## Finding a specified maximum zone-centre phonon frequency without LO shift among crystals that contain germanium

Which of 12 crystals that contain germanium has a maximum zone-centre phonon frequency without LO shift of 221.4 cm⁻¹, within 20.0 cm⁻¹? We answer this by calculating one candidate at a time with LDA in CP2K. The following table gives the known mean atomic mass of the candidates.

```
candidate    structure  mean atomic mass (u)
GaInGe2Te5         R3m                107.53
Ge7C              P3m1                 65.05
GeBi2Te2Se2        R3m                129.10
Al2Ge2Se5        P-3m1                 66.01
SiGe5             Imm2                 65.21
Sc2GeTe4         I-4m2                 96.13
Si3Ge3N8            R3                 29.59
Si3Ge6SnPb2       P31m                 87.76
Si5Ge3           P-43m                 44.79
Ga2Ge2Te5        P-3m1                102.52
ZnGeSb2          I-42d                 95.38
SiGe4Sn5            Cm                 91.22
```

Among crystals that contain germanium, a higher mean atomic mass mostly goes with a lower maximum zone-centre phonon frequency without LO shift, as earlier results show. We use this to choose which candidate to calculate.

The first candidate is SiGe4Sn5. Its maximum zone-centre phonon frequency without LO shift comes out as 364.5 cm⁻¹.

We are above the target and go to a higher mean atomic mass: the calculation for GaInGe2Te5, with a mean atomic mass of 107.53 u, yields 196.7 cm⁻¹.

A straight line through the two latest points gives a mean atomic mass of about 105.13 u. The nearest candidate left is Ga2Ge2Te5 (102.52 u), which gives 184.7 cm⁻¹.

The result for Ga2Ge2Te5 moved away from the target, against the rule of thumb. So the mean atomic mass is not all that counts. We continue the search. We are below the target and go to a lower mean atomic mass: the calculation for Sc2GeTe4, with a mean atomic mass of 96.13 u, yields 222.6 cm⁻¹.

The search is complete: this is the crystal we were after, found after four runs.